Using UPET with PET-OMat-S+D3(BJ), we search for the biaxial strain in the (100) plane giving Si2GeN4 (Pm) a density of 4.079 g/cm³, within 0.006 g/cm³. Runs can only be done at -2.4, -1.6, -0.8 and 0 %.

At 0 %, the first result is 3.956 g/cm³. Next comes −1.6 %, chosen because stretching a crystal usually lowers its density and the value so far is too low. This run gives 4.037 g/cm³. Next, a linear estimate: about −2.43 %. The nearest available setting is −2.4 %, and it gives 4.080 g/cm³. Since this falls within the tolerance, no further run is needed.

The following table gives each run in turn, from first to last.

| strain (%) | density (g/cm³) |
|---|---|
| 0 | 3.956 |
| −1.6 | 4.037 |
| −2.4 | 4.080 |